Finding the biaxial strain in the (0001) plane that gives CdS (wurtzite) a chosen density

At which biaxial strain in the (0001) plane does the density of CdS (wurtzite) reach 4.84 g/cm³, to within 0.01 g/cm³? We answer this with PBEsol+D3 calculations in SIESTA. Only the settings 0, +1.5, +3 and +4.5 % are available for runs.

Starting at 0 %, we get 4.96 g/cm³.

The value so far is too high. Since stretching a crystal usually lowers its density, the next run uses +3 %, which gives 4.84 g/cm³. The result lies within the tolerance, and the search is done after two runs.